### Searching films that contain aluminium for a chosen electron affinity

Among 8 films that contain aluminium, we search for one with an electron affinity of 3.596 eV, within 0.040 eV, calculating each candidate in turn with HSE06@PBE in GPAW. We take the structures as relaxed with PBE and do not relax them again.

The following table collects the band gap of each candidate, as known from earlier calculations.

```
candidate             crystal structure    film  band gap (eV)
AlSb(10-10)                    wurtzite  15.2 Å           1.54
AlGa2As2P(010)                     Imm2   4.0 Å           2.50
GaAlP2(11-20)                       R3m   3.9 Å           2.84
GaAlSb2(11-20)                      R3m   8.8 Å           1.23
AlGa2In3As3P3(10-10)               P31m   6.2 Å           1.52
Al5GaN6(10-10)                     P31m  14.1 Å           4.16
Al2CS(11-20)                        R3m  13.8 Å           1.69
AlGa3AsP3(010)                       Cm   5.9 Å           1.11
```

Earlier results for films that contain aluminium show that those with a larger band gap mostly have a smaller electron affinity. This trend guides the choice of candidates.

We begin with Al5GaN6(10-10), which gives 2.606 eV. Too low. We turn to AlGa2As2P(010), whose band gap is smaller at 2.50 eV, and obtain 3.256 eV. A straight line through the last two results puts the target at a band gap of about 1.63 eV. Of the remaining candidates, Al2CS(11-20) comes nearest with 1.69 eV, and it gives 3.583 eV. The result meets the target of 3.596 eV, so this crystal is the answer.